Selecting one of the crystals that contain bismuth by its formation energy

This experiment searches 12 crystals that contain bismuth for a formation energy of -1.41 eV/atom, allowing 0.06 eV/atom either way. Each candidate is calculated separately with PBE, using GPAW 26.7.0. The following table lists the candidates with their mean atomic mass, which is known beforehand.

```
candidate            mean atomic mass (u)
Sr2Pb2BiAs2Cl3 (Cm)                105.48
Au3Bi (Pmmn)                       199.97
AgBiAsI (P3m1)                     129.67
ScPb2BiO6 (P4/mmm)                  76.43
Na2Bi2SeO3 (Imm2)                   73.86
Cd3BiSb (Cmme)                     133.59
SrHgBi (P6_3/mmc)                  165.73
Cd2Bi (P6/mmm)                     144.60
Ca4Cu2PbBi (R-3m)                   87.95
SrCaRe2Bi4 (P4mm)                  167.00
Pt4Bi7Sb (R3)                      197.08
GeSn3Bi4O14 (R-3m)                  67.67
```

A guide for the search comes from earlier results for crystals that contain bismuth. Within this group, a higher mean atomic mass mostly goes with a higher formation energy.

Starting with AgBiAsI, the calculated formation energy is -0.14 eV/atom. The result lies above the target, which points to a lower mean atomic mass. The next candidate is GeSn3Bi4O14, with 67.67 u, and it gives -1.44 eV/atom. That is within the tolerance, so this is the crystal the search was meant to find.